Finding the strain along [001] under uniaxial stress that gives Cd6TeSe3S2 (Pm) the wanted density

The target was a density of 5.555 g/cm³ for Cd6TeSe3S2 (Pm), with a tolerance of 0.005 g/cm³, and the setting to find was the strain along [001] under uniaxial stress. All runs used Stillinger-Weber in LAMMPS 22 Jul 2025. Runs were possible at -1.6, -0.8, 0, +0.8 and +1.6 % and at no other settings.

Starting at 0 %, I got 5.519 g/cm³. With the result too low, I used the fact that stretching a crystal usually lowers its density to pick the side of the next step. -0.8 % gave 5.542 g/cm³.

The last two runs, joined by a straight line, pointed to about -1.25 %. The closest setting I could use was -1.6 %, and it gave 5.566 g/cm³. In the end there was no suitable setting. The target of 5.555 g/cm³ fell between the results of -1.6 % and -0.8 %, adjacent settings whose values both lay outside the tolerance. The nearer one was -1.6 %, with 5.566 g/cm³, and a linear estimate placed the target near -1.23 %.